### Search among crystals of space group P6_3mc for a target band gap

This report tracks a search among 11 crystals of space group P6_3mc for a band gap of 1.39 eV within 0.10 eV, using r2SCAN+rVV10 in the unnamed code, one candidate per run.

The candidates and their known mean atomic masses are listed below.

| candidate | mean atomic mass (u) |
|---|---|
| CdF2 | 50.14 |
| LaN | 76.46 |
| MgS | 28.18 |
| MgSe | 51.64 |
| CdBr2 | 90.74 |
| NaH | 12.00 |
| SnO2 | 50.24 |
| CdS | 72.23 |
| LiBH4 | 3.63 |
| PbI2 | 153.67 |
| HfO2 | 70.16 |

Earlier results for crystals of space group P6_3mc show that those with a higher mean atomic mass mostly have a smaller band gap. This guides the choice.

Starting with SnO2, we obtain a band gap of 2.37 eV. Since the value is too high, we pick LaN, whose mean atomic mass is higher at 76.46 u. The result is 1.40 eV. This crystal fits the target within tolerance, so the search stops here.